Adjusting the biaxial strain in the (11-20) plane until ZnS (wurtzite) has the required maximum zone-centre phonon frequency without LO shift

Which biaxial strain in the (11-20) plane puts the maximum zone-centre phonon frequency without LO shift of ZnS (wurtzite) at 330.34 cm⁻¹, within 1.00 cm⁻¹? Calculations with PBE in VASP settle it. Runs are only available at -3.6, -2.4, -1.2 and 0 %.

At 0 % the result is 321.68 cm⁻¹.

-1.2 % comes next, because the first run sat at the limit of the settings and fell short, leaving only one side. It gives 330.41 cm⁻¹. This is within the tolerance, and the search is done.